Take MgO (rock salt). We change its biaxial strain in the (110) plane until the band gap is 4.631 eV, within 0.030 eV. The calculations are PBEsol, done in VASP 6.6.1. The catch is that runs exist for -1, 0, +1 and +2 % and for nothing in between.

At +2 %, the first run gives 4.240 eV. At the extreme setting used first, the computed value is too low. The remaining settings lie on a single side, and 0 % is taken next. It gives 4.650 eV. This meets the target 4.631 eV within the tolerance. No more runs are needed.